# Search over pressure for a wanted volume per atom of Ga2InAs3 (Imm2)

Using UPET with PET-OMat-S, the search determines the pressure at which the volume per atom of Ga2InAs3 (Imm2) equals 25.441 Å³, within a tolerance of 0.040 Å³. Calculations are limited to a fixed set of settings, namely 0, 0.5, 1, 1.5 and 2 GPa.

At 0 GPa, the starting point, the result is 25.658 Å³. The value obtained so far is too high. Because pressure lowers the volume per atom, the search moves to 1 GPa, which gives 25.218 Å³. A straight line through the last two runs reaches the target at about 0.49 GPa. The nearest available setting is 0.5 GPa, which gives 25.431 Å³. The value is close enough to the target, and the workflow ends the search at this point.